Going through crystals of space group R3 to match a formation energy

Which of 15 crystals of space group R3 has a formation energy of -1.9119 eV/atom, within 0.0900 eV/atom? To find out, we run PBEsol calculations in GPAW 26.7.0, one candidate per run. The table below lists the mean nearest-neighbour distance of each candidate, known from earlier calculations.

```
candidate	mean nearest-neighbour distance (Å)
Cd3Au9SnPb2	2.7827
CaTiSb2S6	2.5071
HfNiBi2O6	2.1047
ScAl3O6	1.8931
MgZnSn2O6	2.0354
Pt4Bi7Sb	2.7389
HfZn2SnO6	2.0018
Ta3V3GaGe	2.5326
AlFeBi2S6	2.4375
Ru3MoGe4	2.4517
ScAlGaInO6	1.9654
HfTiCd2O6	2.0230
CaZn5O6	1.9844
CdCoSn2O6	2.0619
Al3BiO6	1.9310
```

Earlier results for crystals of space group R3 show that those with a larger mean nearest-neighbour distance mostly have a higher formation energy, so we use that to choose. The first candidate is HfZn2SnO6, and it gives -2.1280 eV/atom. This undershoots. The search turns to MgZnSn2O6, whose mean nearest-neighbour distance is larger at 2.0354 Å. The result is -1.8880 eV/atom. So the search is over, since this crystal is the one being looked for.